We sought, among 13 crystals that contain chromium, one with a band gap of 2.55 eV, within 0.20 eV. The band gap was calculated for one candidate at a time, using HSE06 in VASP. Each structure had been relaxed with PBEsol before the present calculations.

Each candidate's mean atomic mass, known in advance, appears in the table below.

```
candidate   structure  mean atomic mass (u)
K3LiCr2O8       P-3m1                  25.4
La2CrSnO6      P4/mmm                  54.5
ZnCr2O4      I4_1/amd                  33.3
TaNbCrN3         P3m1                  61.3
TiNbCrN3         P3m1                  39.1
NaCrS2           R-3m                  34.8
Cr2GaCuSe6         R3                  71.1
LiCr4BiO8       I-4m2                  39.4
Cr4AlCuSe8      F-43m                  66.4
NbCr2AlTe6         R3                  98.9
LiCr4SbO8       I-4m2                  33.2
LiCrO2           C2/m                  22.7
ZrCrN2          P-6m2                  42.8
```

In earlier results for crystals that contain chromium, those with a higher mean atomic mass were mostly found to have a smaller band gap, and the candidates were selected accordingly.

We began with K3LiCr2O8, whose band gap comes out as 4.31 eV. Next, ZrCrN2 was chosen for its higher mean atomic mass of 42.8 u, since the previous value was too high. It yields 0.00 eV. Following the linear estimate of about 32.5 u for the mean atomic mass, the next candidate was LiCr4SbO8 (33.2 u), which yields 2.48 eV. With this result within the tolerance, the crystal meets the target of 2.55 eV, and no further candidates were examined.